I went looking among 14 crystals of space group Pm-3m for one with a mean nearest-neighbour distance of 2.64 Å (tolerance 0.04 Å), running the unnamed code with r2SCAN+rVV10 on one candidate after another.

These are the candidates, each with its known mean atomic mass:

```
candidate  mean atomic mass (u)
CaB6                       15.0
Ti4CN3                     30.7
Sc3AlO                     35.6
Sn3PbTe4                  134.2
SnPb3Te4                  156.3
Yb3SnO                    130.8
Al8NiAg7                   64.4
In4Se3S                    91.0
SrEu3O4                    75.9
Zn4Se3S                    66.3
Ti3AlC                     36.5
Sc3ZnO                     43.2
TaO                        98.5
SrCd3O4                    61.1
```

I chose with one rule in mind: for crystals of space group Pm-3m, earlier results show the mean atomic mass and the mean nearest-neighbour distance mostly rise together, so a higher mean atomic mass points to a larger mean nearest-neighbour distance.

The first crystal I calculated was In4Se3S, which gave 2.89 Å.

Too high. Next I took Al8NiAg7, whose mean atomic mass is lower (64.4 u), and got 2.66 Å.

Al8NiAg7 meets the target with 2.66 Å. It took two runs.